# Target minimum direct gap within crystals that contain oxygen

Among 11 crystals that contain oxygen, one with a minimum direct gap of 7.822 eV is sought. The tolerance is 0.100 eV. Calculations run one by one with VASP and G0W0@PBEsol. Relaxation of the structures was done separately, with PBEsol. The candidates and their known mean atomic masses are listed below.

| candidate | structure | mean atomic mass (u) |
|---|---|---|
| NaLaTi2O6 | P4/mmm | 35 |
| LiInO2 | P6_3/mmc | 38 |
| YAlO3 | R-3c | 33 |
| Sc2O3 | P-3m1 | 28 |
| SrZrSO2 | P4/mmm | 49 |
| MgO | P4_2/mnm | 20 |
| CaHfAl2O6 | Imm2 | 37 |
| ZrO2 | P4_2/nmc | 41 |
| Cd2As2O7 | C2/m | 44 |
| Ba2ScNbO6 | Fm-3m | 51 |
| CaZnC2O6 | R-3 | 23 |

Among crystals that contain oxygen, a higher mean atomic mass mostly goes with a smaller minimum direct gap. This rule comes from earlier results. It is used to pick the next candidate.

The search starts with SrZrSO2. The result is 3.692 eV. The target is higher. Hence CaZnC2O6 is tried, whose mean atomic mass is lower at 23 u. Its value is 7.856 eV. This crystal meets the target of 7.822 eV. The search ends here.